This section describes a search: at which pressure does the lattice parameter a of Sr2HfTiO6 (P4/mmm) come to 4.048 Å, within 0.002 Å? The calculations were done with PBE, using VASP. Keep in mind that calculations can be run only at 0, 1.5, 3, 4.5 and 6 GPa, so the answer has to be one of these settings.

A first run at 0 GPa yields 4.059 Å.

The result so far is too high, and pressure usually shortens the lattice parameters. On that basis the search continues with 3 GPa, which returns 4.035 Å.

The last two points, joined by a straight line, suggest about 1.4 GPa. We take the nearest available setting, 1.5 GPa, which gives 4.047 Å.

The search stops at 1.5 GPa, where the result of 4.047 Å meets the target. It took three runs in all.